## Density of Ag2Ge2O3 (R-3m) as a function of pressure

Calculations with PBEsol in VASP are used to find the pressure at which Ag2Ge2O3 (R-3m) attains a density of 7.16 g/cm³, to within 0.02 g/cm³. Calculations are available only at the settings 0, 1.5, 3, 4.5 and 6 GPa.

The search begins at 1.5 GPa, where the result is 6.95 g/cm³. The value obtained so far is too low. Since pressure raises the density, the next run uses 4.5 GPa, which gives 7.16 g/cm³. With the result inside the tolerance, the search is complete after two runs.